**A search over strain along [0001] under uniaxial stress for the wanted maximum zone-centre phonon frequency without LO shift of MgSiSbN (P3m1)**

Here is the question. At which strain along [0001] under uniaxial stress does the maximum zone-centre phonon frequency without LO shift of MgSiSbN (P3m1) reach 873.63 cm⁻¹, within 1.00 cm⁻¹? We answer it with PBEsol calculations in Quantum ESPRESSO. Nothing between the listed points is computed. The available settings are -2, -1, 0, +1 and +2 %.

First try: 0 %. That gives 860.58 cm⁻¹. This falls short. One run cannot show the direction, so we check -2 %. It gives 873.13 cm⁻¹. This is close enough to 873.63 cm⁻¹. We are done, after two runs.